### Searching crystals of space group P3m1 that contain tin for a chosen Debye temperature

The search is for one of 8 crystals of space group P3m1 that contain tin with a Debye temperature of 317.56 K, give or take 10.00 K. Each candidate is calculated in turn with PBE in CP2K.

Previous calculations provide a starting point: the mean nearest-neighbour distance of each candidate, shown here.

```
candidate  mean nearest-neighbour distance (Å)
Ge3Sn2Pb3                                2.774
Si5Sn                                    2.401
SiSnC2                                   1.987
SiGe4Sn                                  2.498
Si2Ge3Sn                                 2.467
GeSn2C                                   2.381
CuAuSnBi                                 2.751
Sn2PbC3                                  2.228
```

Among crystals of space group P3m1 that contain tin, a larger mean nearest-neighbour distance has mostly gone together with a lower Debye temperature in earlier results. That helps decide which candidate to try.

1. The first candidate is SiSnC2, with a Debye temperature of 653.66 K.
2. The result is above the target, so we turn to a crystal with a larger mean nearest-neighbour distance, namely Si2Ge3Sn (2.467 Å), which gives 353.35 K.
3. Drawing a straight line through the last two points suggests a mean nearest-neighbour distance of roughly 2.524 Å. The nearest remaining candidate is SiGe4Sn (2.498 Å), which gives 318.64 K.

This crystal fits the target of 317.56 K, and the search ends here.